This search looks for the pressure that brings the mean nearest-neighbour distance of Hf2Pb2N3F3 (Pmmm) to 2.1917 Å. A deviation of up to 0.0030 Å is accepted. All runs use r2SCAN+rVV10 in the unnamed code. The set of possible settings was limited to 0, 4, 8, 12 and 16 GPa.

The starting point is 0 GPa. It gives 2.2441 Å. The result so far is too high. It is known that pressure usually brings the atoms closer together. The next run therefore uses 4 GPa. It gives 2.2249 Å. By a linear estimate, the target lies at roughly 10.9 GPa. The run is made at 12 GPa, the nearest available setting. It returns 2.1923 Å. This value meets the target of 2.1917 Å within the tolerance. The search is complete.